At what share of Cd replaced by Zn does the band gap of MgCdSeS (P3m1) come to 1.43 eV, to within 0.03 eV? I looked for it with PBE, run in GPAW 26.7.0. The structures were not relaxed with the method used here. That step was done with PBEsol. The settings available to me are 0, 33.3, 66.7 and 100 %, and nothing in between.

Starting at 100 %, I got 2.02 eV. Since the first run already used a setting at the end of the range, there was nowhere to go but back. Its value had been too high. I moved to 33.3 %. That run gives 1.64 eV. That step went the right way but not far enough. So I went further, to 0 %. It gives 1.44 eV. That is close enough to the target of 1.43 eV, and I stopped there.